# Effect of pressure on the lattice parameter c of Si7Ge3Sn4 (R3m)

Sought here is the pressure at which Si7Ge3Sn4 (R3m) attains a lattice parameter c of 70.108 Å, within 0.060 Å, as calculated with PBEsol in SIESTA 5.4.2. Calculations can only be run at 0, 1.5, 3 and 4.5 GPa.

Starting at 0 GPa, the calculation yields 71.391 Å. It is known that pressure usually shortens the lattice parameters. As the current value is too high, the next setting is 1.5 GPa, and it gives 70.925 Å. The last two runs, joined by a straight line, point to about 4.1 GPa. Taking the nearest setting, 4.5 GPa, gives 70.126 Å. With this, the search is complete after three runs.